Looking for the pressure that gives RhSn (P2_13) a density of 11.040 g/cm³ (within 0.020 g/cm³). Using PBEsol in VASP 6.6.1. We can compute at 0, 1.5, 3 and 4.5 GPa and at no other settings.

Started at 0 GPa. Result: 10.901 g/cm³. Value too low at this point. Pressure raises the density, so we try 1.5 GPa next. The run gives 10.996 g/cm³. Still short of target. Pushed on to 3 GPa. Result is 11.088 g/cm³. The search ends here. The results for 1.5 GPa and 3 GPa bracket 11.040 g/cm³, but both miss the tolerance. 1.5 GPa comes closest with 10.996 g/cm³. A line through the two results hits 11.040 g/cm³ near 2.2 GPa.